At which strain along [010] under uniaxial stress does the transverse strain of GeSn (Imm2) come to -0.28 %? The tolerance is 0.05 %. To answer this, I ran PBEsol calculations in GPAW 26.7.0. The calculations can only be done at -2, -1, +1 and +2 %.

I started at -1 %. This gives 0.26 %.

So far the result is too high. Since a crystal that is stretched in one direction usually shrinks across it, the next setting should be +1 %. The run with +1 % gives -0.26 %. This result is within the tolerance of the target. The search ends here.